Tuning the volume per atom of Nb2AsC (P6_3/mmc) by adjusting the biaxial strain in the (0001) plane

The aim here is to find the biaxial strain in the (0001) plane at which Nb2AsC (P6_3/mmc) has a volume per atom of 14.576 Å³, give or take 0.040 Å³, using calculations with r2SCAN in the unnamed code. The choice is limited, as the calculations can be carried out only at -2.4, -1.2, 0, +1.2 and +2.4 %.

At 0 %, the starting point, the result is 14.377 Å³. So far the value is too low. Since stretching a crystal usually gives it more volume, the next setting to try is +1.2 %, which gives 14.586 Å³. Close enough to the target of 14.576 Å³, that result ends the search.